The density of states near the Fermi level of crystals of space group P3m1 and a search for a chosen value

I tried to identify which of 9 crystals of space group P3m1 has a density of states near the Fermi level matching 0.60 states/eV per atom within 0.04 states/eV per atom. For this I ran optB88-vdW calculations in VASP, one candidate at a time. The atomic positions and cell shapes come from a relaxation that I had done before with PBEsol.

Since the mean atomic mass was already available for all candidates, I collected it in this table.

```
candidate   mean atomic mass (u)
AlGa3Sb2P2                 67.70
NbVN2                      42.97
Cu2PtRh                   106.27
CoAg                       83.40
Al3NiPt                    66.94
NiRu2SiGe2                 72.36
Co2PtRh                   103.96
CoNiRuSi6                  43.02
SiGePbC                    79.98
```

Earlier results for crystals of space group P3m1 show that those with a higher mean atomic mass mostly have a higher density of states near the Fermi level. I used this to guide my choice.

1. The search started with Cu2PtRh, whose density of states near the Fermi level turned out to be 1.00 states/eV per atom.
2. Because the result was too high, I looked for a lower mean atomic mass and chose CoAg at 83.40 u. I got 0.62 states/eV per atom.

That meets the target of 0.60 states/eV per atom within the tolerance, so this is the crystal I wanted, found after two runs.